Among 11 crystals that contain sodium, I'm looking for one whose band gap comes to 1.244 eV, within 0.300 eV. Method: HSE06 in VASP, one candidate per run. All structures come from an earlier relaxation with PBE. For reference, the mean atomic mass of each candidate, known beforehand:

<table>
<tr><th>candidate</th><th>structure</th><th>mean atomic mass (u)</th></tr>
<tr><td>NaLiS2</td><td>P6_3/mmc</td><td>23.51</td></tr>
<tr><td>Na2TiCl6</td><td>Fm-3m</td><td>34.06</td></tr>
<tr><td>Na2Te</td><td>Pnma</td><td>57.86</td></tr>
<tr><td>NaSb</td><td>P2_1/c</td><td>72.38</td></tr>
<tr><td>NaSnP</td><td>P6_3mc</td><td>57.56</td></tr>
<tr><td>NaCrSe2</td><td>C2/m</td><td>58.23</td></tr>
<tr><td>NaLaPI</td><td>P4/mmm</td><td>79.94</td></tr>
<tr><td>NaF</td><td>rock salt</td><td>20.99</td></tr>
<tr><td>NaMgF3</td><td>cubic perovskite</td><td>20.86</td></tr>
<tr><td>NaRhO2</td><td>R-3m</td><td>39.47</td></tr>
<tr><td>NaGaSi2O6</td><td>C2/c</td><td>24.49</td></tr>
</table>

Among crystals that contain sodium, a higher mean atomic mass has mostly gone with a smaller band gap in earlier results, so the search uses that as a guide. Candidate 1 is Na2TiCl6, with a band gap of 3.351 eV. The result is above the target, so the next candidate should have a higher mean atomic mass. NaSnP has 57.56 u and comes out at 1.066 eV. That matches the target of 1.244 eV, and the search is done after two runs.